**Screening crystals that contain indium for a target band gap**

We look among 10 crystals that contain indium for one with a band gap of 1.3 eV, within 0.2 eV. The band gap is calculated for one candidate at a time, with HSE06 in VASP. Before these calculations, all structures had been relaxed with PBE.

The known mean atomic masses of the candidates are as follows.

```
candidate  structure  mean atomic mass (u)
In2BiSb          R3m                140.09
InAu7O4         C2/m                129.80
ScInO3           R32                 41.55
In4Bi3Sb        Pmma                151.00
AlIn2Sb3       I-4m2                103.65
InCuTe2         P3m1                108.39
GaInSbP        I-4m2                 84.32
AlIn2N3        I-4m2                 49.77
Al3InO6           R3                 29.18
ScInCdC2       P-4m2                 59.24
```

The choice follows a trend from earlier results for crystals that contain indium: where the mean atomic mass is higher, the band gap is mostly smaller.

1. The first candidate is ScInO3. Its band gap comes out at 4.3 eV.
2. Since the value is too high, we try InCuTe2. Its mean atomic mass of 108.39 u is higher. The result is 0.0 eV.
3. A linear estimate from the last two results points to a mean atomic mass near 88.18 u. The closest remaining candidate is GaInSbP (84.32 u). Its result is 0.2 eV.
4. Since the value is too low, we try ScInCdC2. Its mean atomic mass of 59.24 u is lower. The result is 1.0 eV.
5. A straight line gives about 49.84 u for the mean atomic mass. Among the remaining crystals, AlIn2N3 (49.77 u) is nearest. The result is 1.4 eV.

This is the crystal sought. In total, five runs were made.